Which crystal, of 9 crystals that contain arsenic, reaches a minimum direct gap of 1.0 eV, within 0.1 eV? Candidates are calculated singly with MS2 in VASP.

Below is the volume per atom for each candidate, as found in earlier calculations.

<table>
<tr><th>candidate</th><th>structure</th><th>volume per atom (Å³)</th></tr>
<tr><td>AlGaSbAs</td><td>P3m1</td><td>25.587</td></tr>
<tr><td>Li3As</td><td>P6_3/mmc</td><td>15.633</td></tr>
<tr><td>Al2InSb2As</td><td>P3m1</td><td>28.798</td></tr>
<tr><td>In4AsP3</td><td>P-43m</td><td>26.350</td></tr>
<tr><td>GaAs</td><td>zinc blende</td><td>22.482</td></tr>
<tr><td>Ga3SbAsP</td><td>Cm</td><td>23.462</td></tr>
<tr><td>ScAs</td><td>zinc blende</td><td>28.561</td></tr>
<tr><td>AlGa2Sb2As</td><td>Imm2</td><td>26.524</td></tr>
<tr><td>AlIn2As3</td><td>I-4m2</td><td>26.334</td></tr>
</table>

The choice is guided by earlier results for crystals that contain arsenic: where the volume per atom is larger, the minimum direct gap is mostly smaller.

1. The search starts with AlGa2Sb2As, which gives 0.5 eV.
2. Since the value is too low, Ga3SbAsP is tried next for its smaller volume per atom of 23.462 Å³. It gives 0.8 eV.
3. A straight line through the last two results puts the target at a volume per atom of about 21.421 Å³. GaAs comes nearest among those left, at 22.482 Å³, and gives 1.0 eV.

This crystal meets the target of 1.0 eV, and the search ends after three runs.